**Which of the crystals of space group P4/mmm meets a target bulk modulus**

This search uses PBEsol in GPAW to calculate the bulk modulus of 12 crystals of space group P4/mmm, one at a time, until one comes to 201 GPa within 6 GPa. Earlier calculations already give the mean nearest-neighbour distance of each candidate:

| candidate | mean nearest-neighbour distance (Å) |
|---|---|
| HfTiB2 | 2.3277 |
| Al2NiRu | 2.5370 |
| Li6SbAs | 2.7143 |
| HfTiGe2 | 2.6340 |
| Al2Ir | 2.5476 |
| BaTaNO2 | 2.2148 |
| Ga2FePt | 2.5355 |
| Mn2ZnAl | 2.5885 |
| HgCdTe2 | 2.9889 |
| SrHf2PbO6 | 2.2260 |
| VMo7 | 2.6883 |
| TiAl2Rh | 2.7437 |

Previous results for crystals of space group P4/mmm point to a simple pattern. Where the mean nearest-neighbour distance is larger, the bulk modulus is mostly lower, and the search follows that.

The first candidate is HgCdTe2, with a bulk modulus of 57 GPa.

Too low, so the next pick has a smaller mean nearest-neighbour distance. That is Al2NiRu, at 2.5370 Å, and it comes out at 192 GPa.

Using a linear estimate, a mean nearest-neighbour distance of about 2.5069 Å should hit the target. The best match left is Ga2FePt, with 2.5355 Å, and its result is 205 GPa.

This is the crystal we were looking for, found after three runs.